For BN (P6_3/mmc), the question is which strain along [11-20] under uniaxial stress brings the volume per atom to 9.073 Å³, within 0.020 Å³. This is answered by calculations with rev-vdW-DF2 in Quantum ESPRESSO 7.5. Runs are limited to -2.4, -1.2, 0, +1.2 and +2.4 %, and no intermediate settings are available.

A first calculation is made at 0 % and gives 8.994 Å³. Physically, stretching a crystal usually gives it more volume. As the value so far is too low, the next run was made with +1.2 %, which yields 9.083 Å³. This agrees with the target of 9.073 Å³ within the tolerance, and the search ends after two runs. An interpolation between the runs places the exact value of 9.073 Å³ at about +1.07 %.